### A target formation energy among crystals of space group I4/mcm

The question was which of 15 crystals of space group I4/mcm reaches a formation energy of -3.496 eV/atom within 0.100 eV/atom, and we answered it by calculating one candidate at a time with MACE-MPA-0 in MACE.

Earlier calculations provide the volume per atom for the candidates, as summarised in the table.

| candidate | volume per atom (Å³) |
|---|---|
| Th2Au | 28.1 |
| BaCu2B2O6 | 14.8 |
| SrPbO3 | 15.3 |
| SrZrO3 | 14.4 |
| Zr2Ir | 20.4 |
| YAlO3 | 10.3 |
| GaTe | 28.7 |
| LaAlO3 | 11.2 |
| SrCu2B2O6 | 13.0 |
| MnSi2 | 12.7 |
| NaScTe2 | 31.3 |
| CaZrO3 | 13.7 |
| Na2Ga | 27.6 |
| BaZrO3 | 15.4 |
| MgZrO3 | 13.0 |

Earlier results for crystals of space group I4/mcm show that those with a larger volume per atom mostly have a higher formation energy, which guides the choice among these candidates. A first calculation for Zr2Ir yields a formation energy of -0.658 eV/atom. Too high, so a smaller volume per atom was needed next. YAlO3, with a volume per atom of 10.3 Å³, yields -3.411 eV/atom. That is close enough to the target, -3.496 eV/atom, and the search ends with this crystal after two runs.